### The effective hole mass of crystals that contain phosphorus: a targeted search

Calculations with PBE+D3(BJ) in GPAW are used to identify which of 13 crystals that contain phosphorus has an effective hole mass of 0.56 mₑ, within 0.02 mₑ. The candidates are treated one at a time. All values refer to crystal structures that had been relaxed with PBE in an earlier step. For each candidate, the band gap has been obtained in earlier calculations. These values are as follows.

| candidate | structure | band gap (eV) |
|---|---|---|
| AlGa3AsP3 | Cm | 1.35 |
| AlB2AsP2 | P3m1 | 0.47 |
| Al5Sb2As2P | Cm | 0.92 |
| Ga5As4P | I-4 | 0.47 |
| AlGaInP3 | Imm2 | 1.41 |
| AlInSbP | Cm | 0.42 |
| AlIn2As2P | Cm | 0.46 |
| Li3PS4 | I-42m | 2.79 |
| CdP2 | Pna2_1 | 1.42 |
| Al3Ga3AsP5 | Pmm2 | 1.45 |
| Ga3In3As2P4 | Cm | 0.31 |
| Ga8SbP7 | Cm | 0.46 |
| Al4GaInB2P8 | Pm | 0.75 |

In earlier results for crystals that contain phosphorus, the band gap and the effective hole mass mostly rise together: a larger band gap goes with a larger effective hole mass. This is used to select candidates. The search begins with Al5Sb2As2P, which gives 0.33 mₑ. The result lies below the target. Moving to a larger band gap, the next candidate is AlGa3AsP3, at 1.35 eV, and it gives 0.21 mₑ. For AlGa3AsP3, the result deviates further from the target, which the rule of thumb does not predict. Factors other than the band gap evidently contribute, and the search continues. Since the value is too low, a candidate with a larger band gap follows, namely CdP2 with 1.42 eV. The calculation gives 0.55 mₑ. This identifies the crystal sought, after three runs.